In this example we had 9 films with (111) faces and wanted to find one with an ionisation energy of 4.90 eV, within 0.05 eV. We calculated the ionisation energy with PBE in CP2K, one candidate at a time. The structures used here came from an earlier relaxation with PBEsol.

The following table shows the band gap for each candidate, taken from earlier calculations.

```
candidate,crystal structure,film,band gap (eV)
Si4Br(111),–,"13 Å, H-capped, Br at the surface",0.9
Si(111),diamond,"6.3 Å, H-capped",1.5
Si4F(111),–,"13 Å, H-capped, F at the surface",0.9
Cs2ZrI6(111),Fm-3m,13.3 Å,1.8
Mg2Si(111),antifluorite,11.0 Å,0.7
Mg2OsH6(111),Fm-3m,15.3 Å,3.3
Si4H(111),–,"13 Å, H-capped, H at the surface",1.1
Cu2O(111),Pn-3m,7.3 Å,0.6
LaB6(111),Pm-3m,4.8 Å,0.2
```

From earlier results we knew that, for films with (111) faces, the ionisation energy mostly rose with the band gap. So when we needed a higher ionisation energy, we looked at candidates with a larger band gap.

We began with Mg2Si(111) and obtained an ionisation energy of 3.31 eV. We were below the target. Following the rule of thumb, we tried Cs2ZrI6(111), whose band gap of 1.8 eV is larger. The result was 5.44 eV. A straight line through the last two results put the target at a band gap of about 1.5 eV. Of the candidates left, Si(111) came nearest (1.5 eV), and it gave 4.91 eV. This crystal met the target of 4.90 eV within the tolerance, so we stopped.